The problem is to find the biaxial strain in the (10-10) plane at which the density of MgZnSe2 (R3m) reaches 4.16 g/cm³, within 0.01 g/cm³. Calculations with r2SCAN in the unnamed code are used to answer it. Runs may be carried out at 0, +0.8, +1.6 and +2.4 %, and at no other settings.

We begin at 0 %, which yields 4.20 g/cm³.

Because stretching a crystal usually lowers its density, a result that is too high tells us on which side of the current setting to look. The next run uses +1.6 % and yields 4.13 g/cm³.

Drawing a straight line through the two most recent points, we expect the target at roughly +0.91 %. The closest setting we can use is +0.8 %. It gives 4.17 g/cm³.

This agrees with the target within the tolerance, and the search concludes.